For GaAlAs2 (P-4m2), the pressure required for a c-axis lattice thermal conductivity at 300 K of 33.9 W/(m K) within 0.1 W/(m K) is located by successive PBEsol runs in VASP. Calculations are available only at the following settings: 0, 1, 2 and 3 GPa.

The search starts at 0 GPa, giving 32.2 W/(m K). An extreme setting was tried first. Its result was too low, which leaves only the settings on one side of it. Of these, 1 GPa is run next and gives 33.1 W/(m K).

A straight line through the last two runs reaches the target at about 1.9 GPa. The nearest available setting, 2 GPa, gives 33.6 W/(m K). A linear fit to the two most recent results places the target near 2.6 GPa. At 3 GPa, the nearest setting available, the result is 33.9 W/(m K). This agrees with the target within the tolerance. The search ends after four runs.